The exercise asked at which share of I replaced by Cl the formation energy of CsSnI3 (cubic perovskite) reached -1.2782 eV/atom, within 0.0200 eV/atom. Calculations with optB88-vdW in CP2K 2026.2 were used to answer it. Calculations were limited to the settings 0, 33.3, 66.7 and 100 %.

The first run, at 33.3 %, gave -1.3994 eV/atom. The value was too low. Since one run could not tell us the direction, we tried 0 % next and obtained -1.2723 eV/atom. This fell within the tolerance, so the search was complete after two runs. Had we wanted exactly -1.2782 eV/atom, interpolation between the runs suggested a setting of about 1.5 %.